Al4Sb3As (Cmmm): setting the lattice parameter a by means of pressure

The aim is to find the pressure at which the lattice parameter a of Al4Sb3As (Cmmm) reaches 6.72 Å, within 0.01 Å. This is determined by calculations with LDA in CP2K. Calculations are available only at the following settings: 0, 2, 4 and 6 GPa.

An initial calculation at 0 GPa yields 6.91 Å. With the value too high, the relation that pressure usually shortens the lattice parameters determines the side on which to continue. The run at 4 GPa returns 6.77 Å.

On a linear estimate from the last two runs, the target lies near 5.4 GPa. The closest setting available is 6 GPa, and the result there is 6.72 Å. At 6 GPa, the value of 6.72 Å is sufficiently close to 6.72 Å. In total, three runs were needed.